### Finding the biaxial strain in the (001) plane that gives TbCuAs2 (P4/nmm) its wanted density

The aim is to find the biaxial strain in the (001) plane at which TbCuAs2 (P4/nmm) attains a density of 8.218 g/cm³, to within 0.010 g/cm³. Calculations with r2SCAN in the unnamed plane-wave code provide the answer. We restrict the runs to -0.75, 0, +0.75 and +1.5 %, and no intermediate settings are computed.

At 0 %, the first calculation yields 8.283 g/cm³. The current result is too high, and stretching a crystal usually lowers its density. The next run therefore uses +1.5 % and yields 8.147 g/cm³. The linear estimate from the last two runs points to about +0.72 %. We run the nearest available setting, +0.75 %, and obtain 8.214 g/cm³. With this result inside the tolerance, the search concludes.